Finding the share of Sr replaced by La that gives Sr2Bi (I4/mmm) a chosen density

We want to find the share of Sr replaced by La at which Sr2Bi (I4/mmm) has a density of 5.36 g/cm³, with a tolerance of 0.10 g/cm³. To do this, we run r2SCAN calculations in VASP at several settings. Only a fixed set of settings is available for the runs, namely 0, 25, 50, 75 and 100 %.

The first run, at 100 %, gives 7.84 g/cm³. With the starting setting at one extreme and its result too high, the remaining options all lay in one direction. Following that direction, 75 % was run next and gave 7.22 g/cm³.

From a linear estimate based on the last two runs, about 0 % should reach the target. The closest setting available is 0 %, giving 5.38 g/cm³. This result meets the target within the tolerance, so we stopped the search at this point.